## Pressure required for a target maximum zone-centre phonon frequency without LO shift in CaO (rock salt)

This search finds the pressure for which CaO (rock salt) reaches a maximum zone-centre phonon frequency without LO shift of 309.07 cm⁻¹, with a tolerance of 2.00 cm⁻¹. Runs use r2SCAN in VASP. Permitted settings for the runs are 0, 3, 6 and 9 GPa. Intermediate values are not available.

Starting at 0 GPa gives 291.67 cm⁻¹.

The opening run at the end of the available range fell short of the target. With one side excluded, 6 GPa is tried next. It gives 325.40 cm⁻¹.

The last two runs, joined by a straight line, meet the target at roughly 3.1 GPa. The next run is at 3 GPa: 309.44 cm⁻¹.

That meets the target within the tolerance. The search stops here after three runs.